Which of 11 chlorine-doped crystals has a change in volume per atom of 2.309 %, within 0.200 %? The change in volume per atom is calculated for one candidate at a time with PBEsol in VASP 6.6.1. The table below lists the distance to the site's neighbours of each candidate, taken from earlier calculations.

| candidate | crystal structure | defect | mean distance to neighbours (Å) |
|---|---|---|---|
| RhIr3O8 | Cmmm | Cl-doped, cell of 24 atoms | 2.200 |
| NiO | R-3m | Cl-doped, cell of 28 atoms | 2.243 |
| KBe2BO3F2 | R32 | Cl-doped, cell of 36 atoms | 2.036 |
| Al2CdS4 | spinel | Cl-doped, cell of 28 atoms | 2.709 |
| ZrHf3C3N | R3m | Cl-doped, cell of 32 atoms | 2.482 |
| TiN | NiAs type | Cl-doped, cell of 36 atoms | 2.289 |
| Ta2Se8I | I422 | Cl-doped, cell of 44 atoms | 3.078 |
| ThN | rock salt | Cl-doped, cell of 32 atoms | 2.714 |
| TlNi2Se2 | I4/mmm | Cl-doped, cell of 25 atoms | 3.081 |
| ScZnInO4 | R3m | Cl-doped, cell of 28 atoms | 2.446 |
| MgZn2Cd3Te6 | P3m1 | Cl-doped, cell of 36 atoms | 2.914 |

In earlier results for chlorine-doped crystals, the change in volume per atom mostly falls as the distance to the site's neighbours rises, so that a larger distance to the site's neighbours goes with a smaller change in volume per atom. The candidates are chosen accordingly.

For the first candidate, Cl-doped MgZn2Cd3Te6, the calculation gives 0.647 %. Since the value is too low, a candidate with a smaller distance to the site's neighbours is chosen next. This is Cl-doped Al2CdS4, whose distance to the site's neighbours is 2.709 Å, and its result is 1.028 %. The result is below the target. The search therefore moves to a crystal with a smaller distance to the site's neighbours, Cl-doped ZrHf3C3N (2.482 Å), which gives 2.213 %. This crystal is the one that was looked for, so the search ends here.